Adjusting biaxial strain in the (001) plane to reach a chosen mean nearest-neighbour distance in RbAgO (I4/mmm)

Aim of this series: the biaxial strain in the (001) plane giving RbAgO (I4/mmm) a mean nearest-neighbour distance of 2.355 Å within 0.001 Å, found from runs with PBE in SIESTA. Only the settings -1.5, -1, -0.5 and 0 % were available for runs.

The series began at −1.5 %, with a result of 2.332 Å. So far the result was too low. It is known that stretching a crystal usually moves its atoms apart. On that basis −1 % was chosen next. It gave 2.339 Å.

The last two results, joined by a straight line, put the target near +0.14 %. The next run was at 0 %, the closest available, and gave 2.355 Å. This result was close enough to the target of 2.355 Å, within the tolerance, and the search was finished.